I searched for the biaxial strain in the (001) plane that gave NaAlSi2O6 (C2/c) a band gap of 7.666 eV within 0.020 eV, calculating each setting with mBJ in VASP 6.6.1. The crystal structures had been relaxed with r2SCAN before these calculations. The calculations could only be run at -1.5, -0.75, 0, +0.75 and +1.5 %.

I started at 0 %, which gave 7.762 eV. Too high, and one point was not enough to know the direction. A second run at −1.5 % gave 7.905 eV. From a linear estimate based on the last two runs, the target lay at about +1.01 %. I used +0.75 %, the nearest setting available, and got 7.671 eV. That was within the tolerance of the target, so the search stopped there.